# Matching a required maximum zone-centre phonon frequency without LO shift within crystals that contain vanadium

Sought: one of 12 crystals that contain vanadium with a maximum zone-centre phonon frequency without LO shift of 381.0 cm⁻¹, within 20.0 cm⁻¹. Candidates are calculated one at a time with PET-OMAD-S in UPET 0.3.1. The table gives the volume per atom of every candidate from earlier calculations.

| candidate | structure | volume per atom (Å³) |
|---|---|---|
| TaNbVN3 | Amm2 | 9.9 |
| HfTiVN3 | P3m1 | 9.7 |
| TaV2 | cubic Laves | 14.6 |
| Ti2V2CN | C2/m | 11.4 |
| Ti2VMoSi4 | Pmmm | 13.8 |
| K2TaVO6 | Fm-3m | 11.7 |
| Ta3VO10 | Pm | 13.3 |
| TiVSiGe | Cmm2 | 14.1 |
| TaV3C4 | Pm-3m | 9.4 |
| Ta4V6SiGe | P-3m1 | 14.4 |
| V3Ag | Cu3Au type | 13.9 |
| Nb4V2C3 | P-3m1 | 12.8 |

Among crystals that contain vanadium, those with a larger volume per atom have mostly had a lower maximum zone-centre phonon frequency without LO shift in earlier results, and the search uses this. The search starts with HfTiVN3, which gives 600.9 cm⁻¹. This is too high, so the next candidate has a larger volume per atom: K2TaVO6, with 11.7 Å³. It gives 864.6 cm⁻¹. The result for K2TaVO6 moved away from the target, against the rule of thumb, so volume per atom is not all that counts. We are above the target, so a crystal with a larger volume per atom comes next. For TaV2, with 14.6 Å³, the value is 386.7 cm⁻¹. That is close enough to the target, and this crystal is the one looked for.